Goal: among 11 crystals that contain zinc, find one whose Debye temperature is 313.03 K within 10.00 K. Calculations use PET-MAD-S 1.6+D3(BJ) in UPET, one crystal at a time.

The table lists the known mean atomic mass of every candidate.

| candidate | mean atomic mass (u) |
|---|---|
| ZnS (P6_222) | 49 |
| Zn3Si2GeN6 (P31m) | 34 |
| Zn3HgTe2Se2 (Pmm2) | 101 |
| ZnTe (R3m) | 96 |
| Zn5Hg2Te6Se (Imm2) | 112 |
| ZnTe (P6_222) | 96 |
| Zn3Te2Se (I-4m2) | 88 |
| ZnCdSiS4 (Imma) | 48 |
| Ba7SrZn4S12 (Pm) | 71 |
| Zn2GeSe2S2 (Fmm2) | 61 |
| Zr2Zn4SiGeN8 (P1) | 41 |

Earlier results for crystals that contain zinc show that a higher mean atomic mass mostly goes with a lower Debye temperature. This guides the choice. We start with ZnTe (R3m), which gives 224.33 K. Below target. Ba7SrZn4S12 has a lower mean atomic mass, 71 u, and gives 281.73 K. The linear estimate is a mean atomic mass of about 57 u. The closest remaining candidate is Zn2GeSe2S2, at 61 u, which gives 283.37 K. That falls short. A lower mean atomic mass should help, so we take ZnCdSiS4 with 48 u. It yields 317.20 K. That matches 313.03 K. The search ends after four runs.